This page records a search for the strain along [100] under uniaxial stress that brings the maximum atomic spin moment of MnFeNiPt (Pmmm) to 3.267 μB (tolerance 0.006 μB), using PBE in GPAW 26.7.0. Runs are possible at -3, -1.5, 0, +1.5 and +3 % and at no other settings.

I began with 0 % and got 3.227 μB. Too low so far. With only one point the direction is unclear, so the second run is at +1.5 %, giving 3.197 μB. Drawing a straight line through the last two results puts the target near -2.0 %. So next is -1.5 %, giving 3.266 μB. That is within the tolerance, so the search ends here.